**Finding the share of Te replaced by Se at which Ge2BiSbTe5 (Cm) reaches a set formation energy**

For Ge2BiSbTe5 (Cm), find the share of Te replaced by Se at which the formation energy comes to −0.051 eV/atom within 0.007 eV/atom. Each run is a calculation with LDA in CP2K. Only the following settings are available: 0, 20, 60, 80 and 100 %.

To begin, 20 % is tried, giving −0.074 eV/atom.

One run cannot tell which way raises the value, so the next is at 0 %. It gives −0.047 eV/atom. This is within the tolerance, so the search ends here.